### Finding the biaxial strain in the (001) plane at which Ta6O (C2/m) reaches the wanted volume per atom

Using MACE-MPA-0 in MACE 0.3.16, I looked for the biaxial strain in the (001) plane that brings the volume per atom of Ta6O (C2/m) to 16.38 Å³, to within 0.02 Å³. I should say that runs are possible at -3, -2, -1 and 0 % and at nothing in between.

At 0 %, the first calculation gave 16.68 Å³. The value so far is too high. Since stretching a crystal usually gives it more volume, the next setting belongs on the side that corrects this, so I tried -2 %, which gives 16.37 Å³. That meets the target within the tolerance, so there was no need to go further. In all, the search used two runs. An interpolation between the runs suggests that exactly 16.38 Å³ would be reached near -1.94 %.